Matching a required minimum direct gap within a set of crystals that contain gallium

The search covers 9 crystals that contain gallium and stops at one whose minimum direct gap is 0.30 eV, within 0.05 eV. Calculations use PBEsol+D3 in SIESTA 5.4.2, one candidate per run. These calculations start from structures relaxed with another method, PBE+D3(BJ).

Already known for every candidate is the mean atomic mass, listed here:

| candidate | mean atomic mass (u) |
|---|---|
| GaTe (P-6m2) | 98.7 |
| GaIn3S4 (P3m1) | 67.8 |
| ZnGa2S4 (R-3m) | 47.6 |
| ZnGa2S4 (I-42m) | 47.6 |
| GaIn3Se4 (P3m1) | 91.3 |
| GaTlS2 (P3m1) | 84.6 |
| ZnGa2S4 (spinel) | 47.6 |
| GaIn3Te4 (P3m1) | 115.6 |
| Ga2TeSe (R3m) | 86.5 |

In crystals that contain gallium, the minimum direct gap is mostly smaller when the mean atomic mass is higher, as earlier results show. The search uses this trend to pick candidates. Calculation of GaIn3S4 comes first and gives 0.79 eV. With the value too high, Ga2TeSe follows, with a higher mean atomic mass of 86.5 u. It yields 0.28 eV. The result is close enough to the target, and the search stops at this crystal.